For Zr4WSi5 (R-3m), the lattice parameter a depends on pressure. The aim is a value of 3.703 Å, within 0.003 Å. The calculations are done with PBEsol in the unnamed plane-wave code. The settings at which a calculation may be performed are restricted to 0, 2, 4 and 6 GPa.

The first run is at 0 GPa. It gives 3.745 Å. So far the result was too high. It is known that pressure usually shortens the lattice parameters. That pointed to 2 GPa as the next setting. The run gave 3.728 Å.

The last step went the right way but not far enough. So the next run is further on, at 6 GPa. It gives 3.698 Å. The target lies between the results at 2 GPa and 6 GPa. So the next run is at 4 GPa, between them. It gives 3.712 Å. Here the search stops without success. The results for 4 GPa and 6 GPa lie on either side of 3.703 Å. No setting sits between these two. Neither result falls within the tolerance. Of the two, 6 GPa is closer, giving 3.698 Å. A linear estimate places the target near 5.3 GPa.

The table below lists every run. The runs appear in the order in which they were made.

```
pressure (GPa),a (Å)
0,3.745
2,3.728
6,3.698
4,3.712
```